Our task is to locate the strain along [010] under uniaxial stress that brings the minimum direct gap of TiO2 (C2/m) to 2.87 eV, within 0.01 eV, by means of PBE calculations in Quantum ESPRESSO 7.5. Calculations are available only at the following settings: 0, +1.2, +2.4 and +3.6 %.

We begin at +3.6 %, which yields 2.84 eV.

The first run was placed at one end of the range of settings, and its result came out too low. Only settings on one side are left to try, so the search moves to +2.4 %, which gives 2.87 eV.

This value is close enough to 2.87 eV, and the search is complete after two runs.